The question addressed here is at which biaxial strain in the (0001) plane the density of ZrTaNb2N4 (P3m1) comes to 9.339 g/cm³ within 0.030 g/cm³. Calculations with SevenNet-l3i5 in SevenNet 0.13.0 provide the answer. Runs can be carried out at -2.4, -1.2, 0, +1.2 and +2.4 %, and at no other setting.

The opening run is made at 0 % and gives 9.566 g/cm³.

The value obtained so far is too high. Since stretching a crystal usually lowers its density, the next run uses +2.4 %, which gives 9.330 g/cm³.

This satisfies the tolerance, which concludes the search.

Between the calculated points, the exact target of 9.339 g/cm³ corresponds to roughly +2.31 %.